The task is to find the biaxial strain in the (010) plane at which Zn2SiGeP4 (Pc) has a minimum direct gap of 0.981 eV, give or take 0.020 eV. We use PBEsol in VASP and try one setting after another. Only 0, +1.2, +2.4 and +3.6 % are available as settings for the runs, and any answer must be chosen from among them.

A first run at 0 % gives us 1.241 eV. Since the first run sat at the edge of the available settings and its value was too high, all remaining candidates lie on one side. Of these, +1.2 % comes next, and it gives 1.107 eV. A straight line through the last two runs reaches the target at about +2.3 %. The nearest setting available is +2.4 %, and it gives 0.984 eV. This is close enough to 0.981 eV to count as a match, so no further runs are needed. In total we made three runs.